This section looks for the biaxial strain in the (001) plane at which the mean nearest-neighbour distance of ZrNiSi2 (Pmn2_1) comes to 2.4546 Å (to within 0.0020 Å). The calculations use MACE-MPA-0 in MACE 0.3.16. Only the settings -1.6, -0.8, 0, +0.8 and +1.6 % are available for calculation.

The first run, at +0.8 %, gives 2.4490 Å.

So far the result is too low. Given that stretching a crystal usually moves its atoms apart, the setting on the side indicated is +1.6 %, and it yields 2.4578 Å.

No available setting meets the tolerance. The neighbouring settings +0.8 % and +1.6 % give results on either side of 2.4546 Å, and the closest is +1.6 %, at 2.4578 Å. Interpolating linearly between them, the target would be reached at roughly +1.31 %.